A target maximum atomic spin moment among films that contain iron

Which of these 14 films that contain iron has a maximum atomic spin moment of 2.980 μB, give or take 0.020 μB? We go through them one by one, computing the maximum atomic spin moment with PBE in the unnamed code.

To start with, this is the density of states near the Fermi level of each candidate from earlier calculations:

```
candidate        crystal structure                     film  DOS within 0.2 eV of the Fermi level (states/eV per atom)
FeCo2Pt(110)                     –   8 Å, Pt at the surface                                                      1.017
Fe2NiRu(110)                P4/mmm                    6.3 Å                                                      1.533
Fe2Co5(100)                      –   8 Å, Fe at the surface                                                      1.193
Ga2Fe3Pt3(111)                   –   8 Å, Pt at the surface                                                      0.696
Fe3Co2Ni(11-20)              P-3m1                    6.0 Å                                                      0.783
Fe3CoB2(110)                  Fmm2                    7.2 Å                                                      0.769
Fe3Co(010)                    Cmmm                    8.1 Å                                                      0.882
Fe3Ni2(001)                   C2/m                    5.5 Å                                                      1.084
FeCoB2(010)                 P2_1/m                    9.0 Å                                                      0.631
Mn2Fe5Ni7(001)                   –   9 Å, Mn at the surface                                                      1.024
Fe3CoNi(0001)                    –   8 Å, Ni at the surface                                                      0.878
FeCoPd2(110)                  Pmmm                    6.6 Å                                                      0.993
Ti2Fe3Co5(110)                   –  10 Å, Ti at the surface                                                      0.769
Fe3Co2(0001)                  R-3m                    8.2 Å                                                      0.868
```

What guides the choice is a trend in earlier results for films that contain iron: where the density of states near the Fermi level is higher, the maximum atomic spin moment is mostly larger too.

The first candidate is Fe3Co(010), with a maximum atomic spin moment of 2.755 μB.

We're below the target, so we pick FeCo2Pt(110), whose density of states near the Fermi level of 1.017 states/eV per atom is higher. That gives 2.821 μB.

Since that is too low, Fe3Ni2(001), with a higher density of states near the Fermi level of 1.084 states/eV per atom, is next. Result: 2.752 μB.

The result for Fe3Ni2(001) moved away from the target, against the rule of thumb, so the density of states near the Fermi level isn't the whole story. Still, the search goes on. Since that is too low, Fe2Co5(100), with a higher density of states near the Fermi level of 1.193 states/eV per atom, is next. Result: 2.920 μB.

Since that is too low, Fe2NiRu(110), with a higher density of states near the Fermi level of 1.533 states/eV per atom, is next. Result: 2.987 μB.

This is the one we wanted, and the search ends after five runs.